We want to find the pressure at which SrHfO3 (R3m) has a maximum zone-centre phonon frequency without LO shift of 668.42 cm⁻¹, allowing 7.00 cm⁻¹ either way. Each run is a calculation with PBEsol in VASP 6.6.1. Runs are available at 0, 5, 10 and 20 GPa and at no other settings.

A first calculation at 20 GPa yields 734.49 cm⁻¹.

The value from the first run, made at the end of the range, is too high. The remaining settings all lie on one side, so 10 GPa comes next. It yields 671.43 cm⁻¹.

We are now close enough to the target of 668.42 cm⁻¹, and the search is complete after two runs.